We ask which of 13 crystals of three elements has a volume per atom of 26.03 Å³, within 1.00 Å³, and calculate the volume per atom one candidate at a time with PBE in VASP 6.6.1. The table lists the mean atomic mass of each candidate, which is already known.

| candidate | mean atomic mass (u) |
|---|---|
| GeSb2Te4 (P1) | 118 |
| TiPd3Ge (P4/mmm) | 88 |
| Sn2PbS3 (Cmcm) | 90 |
| Nd2WAs3 (P6/mmm) | 116 |
| ZrTi3C4 (I4/mmm) | 35 |
| ZrNb2C3 (P-3m1) | 52 |
| Ge2SnSe3 (P-3m1) | 83 |
| LaScAs2 (R-3m) | 83 |
| KSiH (P4mm) | 23 |
| BaSr2S3 (P-62m) | 68 |
| TiMoSe4 (P2/m) | 77 |
| Ag3BiAs (P4/nmm) | 122 |
| HfAlB4 (P6/mmm) | 41 |

The choice follows a trend in earlier results for crystals of three elements: a higher mean atomic mass usually comes with a larger volume per atom.

The search starts with LaScAs2 and yields 24.97 Å³.

The result falls short of the target. We therefore pick TiPd3Ge, whose mean atomic mass is higher at 88 u, and obtain 23.18 Å³.

TiPd3Ge breaks the rule of thumb, since its result moves away from the target. Other factors besides the mean atomic mass matter, so the search continues. Since the value lies below the target, we choose a higher mean atomic mass and calculate Nd2WAs3 (116 u), which gives 24.16 Å³.

The value falls short, so we move to Ag3BiAs, with a higher mean atomic mass of 122 u. It returns 26.82 Å³.

The search therefore ends with this crystal after four runs.